You wanted to know what pressure brings the band gap of Si3GeC4 (P3m1) to 1.44 eV, give or take 0.01 eV. I ran GFN1-xTB calculations in tblite to find out. I should mention that I'm limited to 0, 5, 10 and 20 GPa, and runs at any other setting aren't possible.

I started at 5 GPa, which gave 1.48 eV.
Too high, then, though from one point there's no telling which way to go. I therefore did a second run at 20 GPa, which came out at 1.41 eV.
Drawing a straight line through the last two results gives about 13.6 GPa for the target. The closest setting I could use was 10 GPa, and there the result was 1.46 eV.
None of the available settings gets within the tolerance. The target of 1.44 eV sits between the results for 10 GPa and 20 GPa, adjacent settings, and the better of them is 10 GPa with 1.46 eV. A linear interpolation suggests the target would be reached at about 14.0 GPa.

I've listed every run below in the order it was carried out.

```
pressure (GPa)  band gap (eV)
5                        1.48
20                       1.41
10                       1.46
```